At which strain along [11-20] under uniaxial stress does the minimum direct gap of Ga2TeSe (P-6m2) come to 0.25 eV, within 0.01 eV? Calculations with PBE+D3(BJ) in GPAW with local orbitals give the answer. Calculations are available only at the following settings: -2.4, -1.6, -0.8 and 0 %.

The search begins with a run at 0 %. The result is 0.19 eV. With the first run at the edge of the range and its value too low, there is just one direction left. We continue with −0.8 % and obtain 0.25 eV. The result lies within the tolerance, and no further runs are needed.